The target is a lattice parameter a of 5.522 Å for CdS (rock salt), within 0.003 Å. To find the share of Cd replaced by Sb that gives it, runs with MACE-MPA-0 in MACE were made. Only the following settings are available for the runs: 0, 6.25, 12.5 and 25 %.

The first run, at 0 %, gives 5.506 Å. A value that is too low, from a first run at an extreme setting, leaves settings on one side only. Next in line was 6.25 %, which gave 5.520 Å. The target of 5.522 Å is met within the tolerance, and no further runs are needed.